At what biaxial strain in the (001) plane does the density of Si2GeSnO8 (P2/m) reach 5.613 g/cm³, to within 0.010 g/cm³? This question is addressed here by calculations with MACE-MPA-0+D3(BJ) in MACE. The set of settings at which calculations were possible is limited to -2.4, -1.2, 0, +1.2 and +2.4 %.

At 0 %, the initial run yields 5.545 g/cm³. Given that the present result is too low, and given that stretching a crystal usually lowers its density, the appropriate next setting is -1.2 %. It gives 5.609 g/cm³. This lies within the tolerance around the target of 5.613 g/cm³, and the search ends after two runs.